Biaxial strain in the (001) plane required for a target volume per atom in SiO2 (Ima2)

At which biaxial strain in the (001) plane does the volume per atom of SiO2 (Ima2) come to 17.830 Å³, to within 0.080 Å³? Calculations with PBEsol in Quantum ESPRESSO 7.5 are used to find out. Runs are limited to -1, 0, +1 and +2 %.

Run 1 at 0 % gives 18.060 Å³.

Stretching a crystal usually gives it more volume, and the value so far is too high. The next run accordingly uses -1 % and yields 17.669 Å³.

No setting satisfies the tolerance. The neighbouring settings -1 % and 0 % bracket the target of 17.830 Å³, and of these -1 % comes closest, with 17.669 Å³. Interpolating linearly between them places 17.830 Å³ at about -0.6 %.